## A screen of crystals of three elements by longitudinal speed of sound

In this part we want to find which of 14 crystals of three elements has a longitudinal speed of sound of 6.93 km/s, within 0.30 km/s. The longitudinal speed of sound is calculated for one candidate at a time with PBE in VASP. From earlier calculations we already know the volume per atom for every candidate. These values are shown here:

\begin{tabular}{lr}
\hline
candidate & volume per atom (Å³) \\
\hline
Al2InSb3 (P3m1) & 32.20 \\
CsTlBr2 (P-3m1) & 44.30 \\
NaAgCl2 (P4/mmm) & 22.40 \\
ScGa2N3 (P6\_3mc) & 12.74 \\
SiSb2O7 (P6\_3/m) & 15.17 \\
CdZnS2 (P-4m2) & 22.98 \\
InCu7O4 (C2/m) & 14.80 \\
B3PN2 (I-4m2) & 7.72 \\
GeSnO3 (cubic perovskite) & 13.34 \\
TiTaSi2 (R-3m) & 16.76 \\
Ag2ClF (P4/mmm) & 18.89 \\
Ti2CN (P4/mmm) & 9.86 \\
In4Sb3As (P-43m) & 34.72 \\
NiRuSi2 (Pmn2\_1) & 13.00 \\
\hline
\end{tabular}

To pick candidates, we used a trend from earlier results for crystals of three elements. There, a larger volume per atom mostly comes with a lower longitudinal speed of sound.

For NaAgCl2, our first candidate, we get a longitudinal speed of sound of 3.58 km/s.

This is lower than we want, so we went to Ti2CN, whose volume per atom of 9.86 Å³ is smaller. We get 10.18 km/s.

Following a straight line through the last two points, the target should be at a volume per atom of roughly 16.04 Å³. TiTaSi2 (16.76 Å³) is the closest remaining candidate, and it gives 5.29 km/s.

Drawing a straight line through the two latest results, we expect the target near a volume per atom of 14.45 Å³. The closest remaining candidate is InCu7O4 at 14.80 Å³, which gives 3.95 km/s.

The result for InCu7O4 is further from the target than before, which the rule of thumb did not predict. The volume per atom is only part of the story, and the search goes on. Since the value fell short of the target, the next candidate was ScGa2N3, with a smaller volume per atom of 12.74 Å³. Its result was 7.04 km/s.

Since this is within the tolerance of the target, we can stop here.